### Searching among crystals that contain phosphorus for a chosen effective hole mass

We seek a crystal with an effective hole mass of 0.325 mₑ, within 0.008 mₑ, among 11 crystals that contain phosphorus. Each candidate is calculated in turn with LDA, using CP2K.

Earlier calculations give the minimum direct gap of each candidate. The values are listed below.

```
candidate          minimum direct gap (eV)
Ga4AsP3 (R3m)                         1.18
Al4SbAsP2 (P-42m)                     0.55
Al5GaAs3P3 (P3m1)                     1.51
Ga6AsP5 (C222)                        1.38
Ga4AsP3 (Pmm2)                        1.31
B5P3N2 (R3m)                          1.45
AlGa2SbP2 (Imm2)                      0.71
GaB2PN2 (P3m1)                        1.43
Al3AsP2 (Imm2)                        1.51
GaIn3P4 (Amm2)                        0.48
ScAlP2 (P3m1)                         1.67
```

In crystals that contain phosphorus, the effective hole mass has mostly increased with the minimum direct gap in earlier results. The search relies on this tendency when choosing candidates.

Al3AsP2 is calculated first. The result is 0.346 mₑ. The target lies below this value. The next crystal should have a smaller minimum direct gap, and B5P3N2, at 1.45 eV, is chosen. Its result is 0.328 mₑ. With this result the sought crystal is found. The search is complete.